**The biaxial strain in the (001) plane at which NbC (rock salt) reaches a target density**

Calculations with PBEsol in VASP were used to find the biaxial strain in the (001) plane at which NbC (rock salt) has a density of 7.80 g/cm³, within 0.02 g/cm³. Only the settings 0, +1, +2 and +3 % can be computed.

A first calculation at +3 % yielded 7.53 g/cm³.

So far the result is too low. It is known that stretching a crystal usually lowers its density. The search therefore moves to +2 %. There the value is 7.66 g/cm³.

Drawing a straight line through the last two results gives about +0.9 % for the target. The closest setting available, +1 %, gave 7.79 g/cm³.

This meets the tolerance. In total, the search required three runs.